# Selection of crystals that contain tantalum by formation energy

Which of 11 crystals that contain tantalum has a formation energy of -0.6741 eV/atom, to within 0.1000 eV/atom? To answer this, the formation energy is calculated for individual candidates in turn, using PBE in VASP. The mean atomic masses of the candidates are known beforehand and are tabulated below.

| candidate | structure | mean atomic mass (u) |
|---|---|---|
| Ta5FeB4 | P-3m1 | 100.4 |
| TaNb6N7 | P-6m2 | 59.7 |
| Ta4Si3Ge | Pmmm | 110.1 |
| HfTaSnC | Pmm2 | 122.5 |
| TaW | Imma | 182.4 |
| SrTaO3 | cubic perovskite | 63.3 |
| KNaTaAsO6 | F-43m | 41.4 |
| TaNb2VO10 | Pm | 41.3 |
| TiTaAl6 | C2/m | 48.8 |
| TaWMo2As4 | Pmm2 | 107.0 |
| TaV2N3 | P-6m2 | 54.1 |

Among crystals that contain tantalum, a higher mean atomic mass has in earlier results mostly gone with a higher formation energy. The choice of candidates is guided accordingly.

The initial candidate is TiTaAl6, which gives -0.3688 eV/atom. The result lies above the target, so TaNb2VO10 is taken next because of its lower mean atomic mass of 41.3 u. It gives -2.6250 eV/atom. Since the result falls short of the target, the next candidate should have a higher mean atomic mass. This is KNaTaAsO6 (41.4 u), which gives -1.9656 eV/atom. The search is closed without a match. Based on the results obtained and the rule used to guide the search, the desired crystal should have a mean atomic mass between 41.4 u and 48.8 u, but none of the remaining candidates falls in that range. The closest result was that of TiTaAl6, at -0.3688 eV/atom.